One candidate at a time, PBEsol calculations in the unnamed plane-wave code give the maximum gap near the Fermi level of 14 aluminium-doped crystals that contain oxygen, until one reaches 1.8 eV within 0.1 eV. For each candidate, the change in volume per atom is already known from earlier calculations:

| candidate | crystal structure | defect | change in volume (%) |
|---|---|---|---|
| MgZnSiO4 | Imma | Al-doped, cell of 56 atoms | 0.25 |
| MnNiHO3 | Cmc2_1 | Al-doped, cell of 24 atoms | -0.91 |
| Zr3Ti2Pb5O15 | Cm | Al-doped, cell of 25 atoms | -0.63 |
| BaZr2SnO6 | Pmm2 | Al-doped, cell of 40 atoms | 0.66 |
| Ca2Ga2O5 | Ima2 | Al-doped, cell of 36 atoms | -1.06 |
| ScFeBi2O6 | R3 | Al-doped, cell of 40 atoms | -1.44 |
| MgZn5O6 | Cm | Al-doped, cell of 36 atoms | -0.01 |
| SiGeO4 | C222_1 | Al-doped, cell of 24 atoms | 3.96 |
| La2MgGeO6 | R-3 | Al-doped, cell of 40 atoms | -0.31 |
| InAgO2 | R-3m | Al-doped, cell of 28 atoms | -3.98 |
| Pb3O4 | Pbam | Al-doped, cell of 28 atoms | -5.93 |
| MgZnO2 | P-4m2 | Al-doped, cell of 32 atoms | 0.05 |
| ZrHfTi2O8 | Cm | Al-doped, cell of 36 atoms | -0.78 |
| SnSiO4 | Cmmm | Al-doped, cell of 48 atoms | -1.68 |

The choice of candidate follows a trend from earlier results for aluminium-doped crystals that contain oxygen: where the change in volume per atom is larger, the maximum gap near the Fermi level is mostly larger as well.

First calculated is Al-doped MgZn5O6. Its maximum gap near the Fermi level comes out as 1.1 eV. The result is too low, so the next candidate has a larger change in volume per atom: Al-doped BaZr2SnO6, with 0.66 %. It gives 2.7 eV. From the last two results, a linear estimate puts the target at about 0.28 % in change in volume per atom. Among those left, Al-doped MgZnSiO4 is nearest at 0.25 %, and its result is 2.9 eV. For Al-doped MgZnSiO4, the result moved the wrong way. The change in volume per atom is therefore not the only factor, and the search continues. To lower the result, the search moves to a smaller change in volume per atom, choosing Al-doped MgZnO2 (0.05 %). Its result is 1.8 eV. This crystal meets the target of 1.8 eV, found after four runs.